The question now is at which biaxial strain in the (11-20) plane the band gap of LiO (P6_3/mmc) reaches 2.080 eV, to within 0.007 eV. I answer it with BEEF-vdW calculations in VASP 6.6.1. My calculations are limited to the following settings: -1, 0, +1 and +2 %.

To start, I take 0 % and get 2.130 eV.

That is too high, and a single run does not tell me which way to go, so I try -1 % next. This gives 2.170 eV.

A straight line through the last two runs reaches the target at about +1.2 %. The nearest setting available is +1 %, which gives 2.076 eV.

The result lies within the tolerance of the target, so I am done after three runs.